Which biaxial strain in the (0001) plane gives TiSiC2 (R3m) a minimum direct gap of 1.71 eV, to within 0.01 eV? We find out by calculating with r2SCAN in VASP. Before these calculations, we relax the crystal structures with a different method, PBEsol. Here the calculations cover -1.5, -0.75, 0, +0.75 and +1.5 % and no other settings.

At +0.75 %, our first calculation gives 1.69 eV. That is too low, and one run doesn't tell us which way to go, so we try 0 % next, which gives 1.66 eV. A straight line through our last two results says about +1.25 %. We pick +1.5 %, the setting nearest to it, and get 1.71 eV. This one lands close enough to 1.71 eV, inside the tolerance, and the search ends.